A crystal with the wanted Young's modulus among crystals that contain tantalum

We looked for a crystal with a Young's modulus of 282.48 GPa, give or take 6.00 GPa, among 12 crystals that contain tantalum. Candidates were calculated one by one with PET-OMat-S in UPET 0.3.1.

The mean nearest-neighbour distance of every candidate is already known from earlier calculations:

| candidate | structure | mean nearest-neighbour distance (Å) |
|---|---|---|
| TaNbAl10 | P312 | 2.814 |
| ScTaSbP | P-6m2 | 2.621 |
| ZrHf4Ta5Si6 | P3 | 2.661 |
| TaNb2VO8 | Cmm2 | 2.020 |
| Ta8Si7C | Fm-3m | 2.429 |
| Ti2TaCrC2 | P6_3/mmc | 2.242 |
| TiTaN | P3m1 | 2.134 |
| TaAlGa2 | I-4m2 | 2.707 |
| TaNbAl2O8 | Imm2 | 1.915 |
| TaNbNi6 | P4/mmm | 2.594 |
| HfTiTa2O8 | Cmm2 | 2.020 |
| Ta2W3CN4 | P3m1 | 2.198 |

Among crystals that contain tantalum, a larger mean nearest-neighbour distance has mostly gone with a lower Young's modulus in earlier results, and the search uses that as a guide.

1. The search begins with Ta2W3CN4, at 472.52 GPa.
2. The result is above the target, so the next candidate should have a larger mean nearest-neighbour distance. TaNbAl10, with 2.814 Å, comes out at 186.40 GPa.
3. Drawing a straight line through the last two points, the target should sit near a mean nearest-neighbour distance of 2.607 Å. TaNbNi6 is nearest among those left, with 2.594 Å, and comes out at 148.98 GPa.
4. That went the wrong way: TaNbNi6 is further from the target, which shows that the mean nearest-neighbour distance doesn't decide everything. We carry on. Since that is too low, we pick Ti2TaCrC2, whose mean nearest-neighbour distance is smaller at 2.242 Å. Its result is 281.19 GPa.

That matches the target of 282.48 GPa, so the search ends here.